**Selecting from films that contain oxygen by electron affinity**

Among 10 films that contain oxygen, we seek an electron affinity of 4.82 eV, allowing a deviation of 0.07 eV. Calculations with PBE in GPAW 26.7.0 proceed one candidate at a time. A relaxation with r2SCAN precedes these calculations and fixes the crystal structures. The table below lists the band gap for every candidate, taken from earlier calculations.

```
candidate,crystal structure,film,band gap (eV)
SiGeO4(100),P2_1,13.0 Å,1.4
SnO2(100),Pbcn,4.7 Å,1.4
SnSiO4(010),Cmmm,16.1 Å,1.5
Cd2Sn3O8(110),C2/m,10.9 Å,1.0
GeO2(101),rutile,7.3 Å,2.2
AlAgO2(010),Pna2_1,6.9 Å,0.9
CdO(110),zinc blende,10.8 Å,0.4
HfSnO4(100),C2/m,5.3 Å,1.6
ZrHfO4(100),Cmmm,13.7 Å,3.7
ZrGeO4(010),Cmmm,13.4 Å,1.3
```

The choice of the next candidate follows a trend seen in earlier results for films that contain oxygen: a larger band gap mostly comes with a smaller electron affinity. A first calculation, for SnO2(100), returns 6.28 eV. The value lies above the target. We therefore choose ZrHfO4(100), with a larger band gap of 3.7 eV, and obtain 3.65 eV. Since the result falls short of the target, the next candidate has a smaller band gap. We take GeO2(101) (2.2 eV) and find 4.84 eV. This is the crystal the search looks for, and the search ends after three runs.